## Lattice parameter b of ZrO2 (P2_1/c) as a function of share of Zr replaced by Ru

For ZrO2 (P2_1/c), the share of Zr replaced by Ru is sought that gives a lattice parameter b of 5.082 Å to within 0.010 Å. Each setting is evaluated with HISS in the unnamed code. Because the runs were restricted to 0, 6.25, 12.5 and 25 %, intermediate settings are not considered here.

Starting at 25 %, the calculation returns 5.059 Å.

Because the opening run at the extreme end of the range already produced a value below the target, the search could move in one direction only. At 12.5 % the result was 5.123 Å. The target 5.082 Å falls between the results for 12.5 % and 25 %, which are adjacent settings. Both miss the tolerance. Closest: 25 %, at 5.059 Å. A straight line between the two results crosses the target near 20.5 %.